Which of 10 crystals that contain aluminium has a cohesive energy of 3.975 eV/atom, within 0.090 eV/atom? We calculate the cohesive energy one candidate at a time with r2SCAN in VASP. The table below lists the volume per atom for every candidate, taken from earlier calculations.

| candidate | volume per atom (Å³) |
|---|---|
| Al3InP4 (Amm2) | 21.7 |
| Al6AsN5 (P31m) | 11.9 |
| AlN (R3m) | 10.4 |
| AlAgSe2 (P-4m2) | 24.5 |
| AlAgS2 (P3m1) | 18.3 |
| AlP (wurtzite) | 20.5 |
| Al2O3 (R-3c) | 8.5 |
| AlSb (wurtzite) | 29.5 |
| AlN (zinc blende) | 10.4 |
| LiAlO2 (P4_12_12) | 10.4 |

For crystals that contain aluminium, earlier results suggest a simple guide: a larger volume per atom usually comes with a lower cohesive energy.

1. Our first calculation is for AlSb, and it gives a cohesive energy of 3.322 eV/atom.
2. Too low. We move to AlAgSe2, whose volume per atom is smaller at 24.5 Å³, and get 3.584 eV/atom.
3. Drawing a straight line through the two latest results suggests a volume per atom of about 17.0 Å³. The closest remaining candidate is AlAgS2 (18.3 Å³), which gives 3.930 eV/atom.

With this result within the tolerance, we have found our crystal after three runs in total.